### Finding the share of N replaced by C at which TaNbN (P31m) has a given formation energy

Exercise: at which share of N replaced by C does the formation energy of TaNbN (P31m) reach −0.792 eV/atom, within 0.020 eV/atom? We answer this with calculations using r2SCAN in VASP. A calculation is possible at 0, 33.3, 66.7 and 100 %, but at no other setting.

First, a run at 100 %. This gives −0.640 eV/atom.

Since the first run sits at the end of the range and gives a value that is too high, only one direction is open. We try 33.3 %. This gives −0.950 eV/atom.

A linear estimate from the last two runs gives about 67 %. The nearest available setting is 66.7 %. There we get −0.797 eV/atom.

This is within the tolerance, so the search ends.